The question is which of 12 crystals of space group R32 has a minimum direct gap of 4.320 eV, within 0.100 eV. I calculated candidates one at a time using r2SCAN in GPAW 26.7.0. I collected the mean nearest-neighbour distance of the candidates from earlier calculations in this table:

\begin{tabular}{lr}
\hline
candidate & mean nearest-neighbour distance (Å) \\
\hline
SrAl2B2Se7 & 2.1246 \\
SrAl2B2O7 & 1.5484 \\
Ag3SBr & 2.5718 \\
LuYAl2O6 & 1.9536 \\
BaSc2B2O7 & 1.6194 \\
BaZrAl2O6 & 2.0011 \\
Ga3InB4O12 & 1.5037 \\
SiO2 & 1.6226 \\
SrAl2B2S7 & 1.9940 \\
YGa3B4O12 & 1.5073 \\
LaAl2BiO6 & 2.0158 \\
CaTiAl2O6 & 1.8900 \\
\hline
\end{tabular}

For crystals of space group R32, earlier results point to a pattern: a larger mean nearest-neighbour distance usually comes with a smaller minimum direct gap. That is what I went by here. The search starts at SrAl2B2Se7, whose minimum direct gap is 2.320 eV. To bring the value up I chose SiO2, with a smaller mean nearest-neighbour distance (1.6226 Å). It gives 6.351 eV. By a straight line through the two latest results, the target lies near a mean nearest-neighbour distance of 1.8755 Å. So next is CaTiAl2O6, at 1.8900 Å: 2.524 eV. After three runs, the search ends without a match. Going by the results so far and the rule I used to pick candidates, the crystal I am after should have a mean nearest-neighbour distance between 1.6226 Å and 1.8900 Å, but none of the untried candidates falls in that range. The closest I got was CaTiAl2O6, at 2.524 eV.